**Finding a target density of states near the Fermi level among crystals that contain tantalum**

Among 13 crystals that contain tantalum, we looked for one with a density of states near the Fermi level of 0.63 states/eV per atom, within 0.02 states/eV per atom. The density of states near the Fermi level was calculated with rev-vdW-DF2 in VASP 6.6.1, candidate by candidate. Each candidate came with a known mean atomic mass, shown below.

| candidate | structure | mean atomic mass (u) |
|---|---|---|
| TaMoTe3S | P3m1 | 115.3 |
| TaReTeSe3 | P3m1 | 121.9 |
| Hf2TaSe6 | P-3m1 | 112.4 |
| TaWS4 | P-6m2 | 82.2 |
| TaMoTeS3 | P3m1 | 83.4 |
| Ta2PdSe6 | C2/m | 104.7 |
| TiTaTe2Se2 | P3m1 | 107.0 |
| Ta3Mo | P2/m | 159.7 |
| TaNi2 | I4/mmm | 99.4 |
| TaSe2 | R3m | 113.0 |
| TiTaRhRu | P4mm | 108.2 |
| TaSnSe4 | P-3m1 | 102.6 |
| TaC | rock salt | 96.5 |

We relied on a trend seen in crystals that contain tantalum. Where the mean atomic mass was higher, the density of states near the Fermi level was mostly higher too. The next candidate was picked on that basis. The first candidate was Ta3Mo. Its density of states near the Fermi level came out as 1.07 states/eV per atom. Above the target. A crystal with a lower mean atomic mass was needed. We took TaReTeSe3 (121.9 u), which gave 0.85 states/eV per atom. From the last two results, a straight line pointed to a mean atomic mass near 84.1 u. We took TaMoTeS3, whose mean atomic mass was 83.4 u. It gave 0.46 states/eV per atom. A linear estimate placed the target at a mean atomic mass of about 100.2 u. Among the remaining crystals, TaNi2 was closest at 99.4 u. It came out at 0.45 states/eV per atom. TaNi2 did not follow the rule. Its result moved away from the target. Mean atomic mass alone did not decide the outcome. We continued. Since the result is below the target, we turn to a crystal with a higher mean atomic mass, namely TaSe2 (113.0 u). It gives 0.64 states/eV per atom. This was the one. It met the target of 0.63 states/eV per atom, and the search ended after five runs.